## Selecting from crystals that contain hafnium on the basis of formation energy

From a pool of 16 crystals that contain hafnium, one candidate at a time is calculated with PBE in VASP 6.6.1, with the goal of finding a formation energy of −3.053 eV/atom to within 0.100 eV/atom.

Earlier calculations provide the mean nearest-neighbour distance for every candidate, as summarised in the following table.

```
candidate           mean nearest-neighbour distance (Å)
HfTaSi8C10 (Cm)                                   1.913
Hf3Ti2Ta3 (Pmmm)                                  2.874
ZrHfTi2Si8 (Cm)                                   2.538
ZrHfMo2N4 (P-6m2)                                 2.210
Hf2VWSi4 (Pmmm)                                   2.571
Hf4AlC3 (P6_3/mmc)                                2.355
HfNbN2 (Pmmn)                                     2.232
HfNbO4 (C2/m)                                     1.975
HfSiO4 (F222)                                     1.734
BaCaHf2O6 (P4/mmm)                                2.245
HfRu5 (F-43m)                                     2.682
HfTi2Pb3O9 (P4mm)                                 2.038
BaHfSiCl (R3m)                                    2.847
Sr3HfRuO7 (I4mm)                                  2.160
Hf2RuN3 (P-3m1)                                   2.197
NaLaHfSnO6 (F-43m)                                2.212
```

Previous results for crystals that contain hafnium reveal a positive correlation: those with a larger mean nearest-neighbour distance mostly exhibit a higher formation energy. This informs the order of evaluation.

HfNbN2 is calculated first and gives −1.429 eV/atom. The result is above the target, so HfSiO4, with a smaller mean nearest-neighbour distance of 1.734 Å, is calculated next and gives −3.050 eV/atom. Agreement with −3.053 eV/atom is achieved within the tolerance, identifying this crystal as the one sought.